Finding the biaxial strain in the (001) plane that gives BaCaTi2O6 (Imm2) a chosen band gap

This search uses PBEsol in Quantum ESPRESSO to find the biaxial strain in the (001) plane at which BaCaTi2O6 (Imm2) reaches a band gap of 2.35 eV within 0.01 eV. Only a fixed set of settings is available for the runs, namely -2, -1, 0, +1 and +2 %.

Our first calculation is at +2 %. The result is 2.19 eV.

With the starting setting at one extreme and its result too low, the remaining options all lay in one direction. Following that direction, 0 % was run next and gave 2.31 eV.

A linear estimate from the last two runs puts the target at roughly -0.7 %. The nearest setting available is -1 %, and the run there yields 2.35 eV.

This meets the target within the tolerance, and the search stops here. All together, three runs were made.